At which biaxial strain in the (110) plane does AlCuS2 (I-42d) reach a strain normal to the plane of 2.59 %, within 0.20 %? I worked this out with HISS calculations in the unnamed plane-wave code. For the setting itself, the options are limited to -3, -1.5, +1.5 and +3 %.

First I tried +1.5 % and got -1.09 %.

With the current value too low, and given that a crystal that is stretched in a plane usually gets thinner across it, the sensible next step was -3 %. It produced 2.50 %.

With that, the target of 2.59 % is met within the tolerance, and the search is done.